We want the uniaxial stress of Al4Ni3Pt (R3) to come to 2.00 GPa, within 0.20 GPa, and ask which strain along [0001] under uniaxial stress achieves this. The answer comes from PBEsol calculations in VASP 6.6.1. The choice is restricted to -1, -0.5, +0.5 and +1 %, since these are the only settings at which a run can be made.

We begin at -1 % and obtain -1.96 GPa.

So far the value is too low. Physics gives a clear hint here: more stretching needs more tensile stress. Following that hint, we move to -0.5 % and obtain -0.98 GPa.

Drawing a straight line through the last two results, we expect the target at roughly +1.02 %. We run at +1 %, the closest available setting, and obtain 1.94 GPa.

That is close enough to the target of 2.00 GPa, so we stop.